**Finding the pressure that gives Ti2NbVO8 (Cmm2) a chosen density**

The question here is at which pressure the density of Ti2NbVO8 (Cmm2) reaches 4.875 g/cm³, within 0.010 g/cm³. I answered it with PBEsol calculations in Quantum ESPRESSO. Results can be computed for 0, 3, 6 and 12 GPa, but not for any other setting.

The first calculation is at 0 GPa. The result is 4.813 g/cm³. So far the result is too low. Since pressure raises the density, the next setting should be 3 GPa. The run with 3 GPa gives 4.876 g/cm³.

The result matches 4.875 g/cm³ within the tolerance. So the search stops after two runs. An interpolation between the runs gives about 2.95 GPa for exactly 4.875 g/cm³.